Screening films with (11-20) faces for a target surface energy

Task: find which of 9 films with (11-20) faces has a surface energy of 2.09 J/m², within 0.07 J/m². Surface energy is calculated one candidate at a time with PET-MAD-S 1.6 in UPET 0.3.1. The mean nearest-neighbour distance of each candidate is known from earlier calculations and is listed below.

| candidate | crystal structure | film | mean nearest-neighbour distance (Å) |
|---|---|---|---|
| MoP(11-20) | WC type | 9.7 Å | 2.411 |
| MoSiC2(11-20) | R3m | 4.6 Å | 1.855 |
| AlGa2SbP2(11-20) | P3m1 | 8.1 Å | 2.388 |
| Pb2TeS(11-20) | R-3m | 4.4 Å | 2.796 |
| InN(11-20) | wurtzite | 10.6 Å | 2.115 |
| Si2GeC(11-20) | R3m | 5.0 Å | 1.982 |
| Cd3HgTe3Se(11-20) | R3m | 9.1 Å | 2.729 |
| Cd2PI(11-20) | R3m | 6.5 Å | 2.552 |
| HfAlN2F(11-20) | P-6m2 | 11.6 Å | 1.857 |

Earlier results for films with (11-20) faces show that those with a larger mean nearest-neighbour distance mostly have a lower surface energy. This guides the choice of the next candidate. Candidate one, Pb2TeS(11-20), yields 0.20 J/m². The result is below target. Next is HfAlN2F(11-20), with a smaller mean nearest-neighbour distance of 1.857 Å, giving 1.45 J/m². To raise the value, MoSiC2(11-20) (mean nearest-neighbour distance 1.855 Å, so smaller) is tried: 2.05 J/m². That meets the target within the tolerance. This crystal is the one sought, and the search ends here.